For TiWO4 (Pmn2_1), the goal is a volume per atom of 10.570 Å³, with a tolerance of 0.020 Å³. The setting to vary is the pressure, and each run is a vdW-DF-cx calculation in SIESTA. The available runs cover 0, 2, 4, 6 and 8 GPa and nothing in between.

The first run, at 4 GPa, gives 10.650 Å³. It is known that pressure lowers the volume per atom. With the current value too high, the search moves to 8 GPa and obtains 10.450 Å³.

A linear estimate based on the last two runs lands at about 5.6 GPa, so the next run uses 6 GPa, the nearest available setting. It gives 10.571 Å³. This result falls inside the tolerance, and the search stops here.

For reference, the runs appear below in the sequence in which they were made.

| pressure (GPa) | volume per atom (Å³) |
|---|---|
| 4 | 10.650 |
| 8 | 10.450 |
| 6 | 10.571 |